## Ga3InSe3S (P3m1): search over biaxial strain in the (0001) plane for a target minimum direct gap

Aim of this series: the biaxial strain in the (0001) plane giving Ga3InSe3S (P3m1) a minimum direct gap of 1.578 eV within 0.040 eV, found from runs with HSE06@PBE in GPAW. Before these runs, the structures had been relaxed using PBE+D3(BJ). Settings available for the runs: -1.6, -0.8, 0, +0.8 and +1.6 %. Nothing in between could be run.

Run 1 was made at 0 % and gave 1.415 eV. Since the value was too low and one run gave no direction, the next run was placed at +0.8 %. Result: 1.217 eV. A linear estimate placed the target at about -0.66 %. The run was made at -0.8 % instead, as the nearest possible setting, and gave 1.599 eV. The result lay within the tolerance, so the search stopped there.